**Searching crystals of three elements for a wanted effective hole mass**

The task: find, among 10 crystals of three elements, one with an effective hole mass of 0.687 mₑ, to within 0.100 mₑ. Each candidate is calculated separately with mBJ in VASP. The structures used here come from an earlier relaxation with PBEsol.

Here is the band gap for each candidate, taken from earlier calculations.

| candidate | structure | band gap (eV) |
|---|---|---|
| CdGeN2 | R-3m | 1.3 |
| Zn3HgTe4 | Cm | 1.5 |
| GaInP2 | P-4m2 | 2.0 |
| Cd6Te5Se | P3m1 | 1.6 |
| AlInO3 | R-3c | 3.9 |
| GaAl3As4 | P-43m | 1.9 |
| SnSiO4 | I4_1md | 4.1 |
| ScGaO3 | R3c | 5.9 |
| ScInO3 | Cm | 4.6 |
| SnSiO4 | C2/m | 3.9 |

For crystals of three elements, a larger band gap mostly means a larger effective hole mass. We use this to choose the next candidate.

1. The first candidate is AlInO3. Its effective hole mass comes out at 4.149 mₑ.
2. Since the result is too high, we choose a crystal with a smaller band gap. This is CdGeN2, at 1.3 eV. Its result is 0.681 mₑ.

So the search ends with this crystal, close enough to 0.687 mₑ.